The aim is to find the strain along [1-100] under uniaxial stress at which the uniaxial stress of WS2 (P6_3/mmc) reaches 3.51 GPa, within 0.40 GPa. This is determined by a series of PBE+D3(BJ) calculations in VASP 6.6.1. Within this study, a crystal can be evaluated at -1.5, -0.75, +0.75 and +1.5 % only.

The initial setting is +0.75 %. This gives 1.80 GPa.

So far the value is too low. It is known that more stretching needs more tensile stress. The search therefore moves to +1.5 %, and the result is 3.50 GPa.

With this result inside the tolerance, the search is complete after two runs.